**Ionisation energy among films that contain oxygen**

Which of 13 films that contain oxygen has an ionisation energy of 4.902 eV, within 0.200 eV? Candidates are calculated one by one with PBE+D4 in VASP. These calculations start from structures relaxed with PBEsol. Earlier calculations supply band gap for all candidates, listed below.

```
candidate	crystal structure	film	band gap (eV)
In2O3(110)	C2/m	12.7 Å	0.99
Al2O3(100)	C2/m	11.5 Å	4.43
CO2(001)	P4_12_12	7.0 Å	5.38
Si2N2O(110)	Cmc2_1	9.4 Å	3.64
KCaCO3F(11-20)	–	8 Å, O at the surface	3.92
Au2O3(010)	Fdd2	9.6 Å	0.22
Ga2O3(0001)	R-3c	9.0 Å	2.92
Na2LiN3O6(010)	Imm2	10.3 Å	2.39
Bi2SeO2(101)	I4/mmm	11.1 Å	1.37
SiO2(0001)	P3_221	7.3 Å	3.65
GaInO3(0001)	R-3	9.4 Å	1.94
K3Ca3C3S2O7F3(11-20)	–	8 Å, S at the surface	3.39
MgZnO2(110)	P4/mmm	8.5 Å	1.28
```

For films that contain oxygen, a larger band gap has mostly gone with a higher ionisation energy in earlier results. That trend steers the selection.

The first crystal calculated is Si2N2O(110), with an ionisation energy of 6.681 eV. The result is above target, so Bi2SeO2(101), with a smaller band gap of 1.37 eV, is next. It gives 4.544 eV. A straight line through the last two results puts the target at a band gap of about 1.75 eV. Closest remaining: GaInO3(0001) (1.94 eV), giving 6.349 eV. Search closed without a match. From the results so far and the selection rule, the wanted crystal should have a band gap between 1.37 eV and 1.94 eV, but none of the untried candidates falls in that range. Closest result: 4.544 eV for Bi2SeO2(101).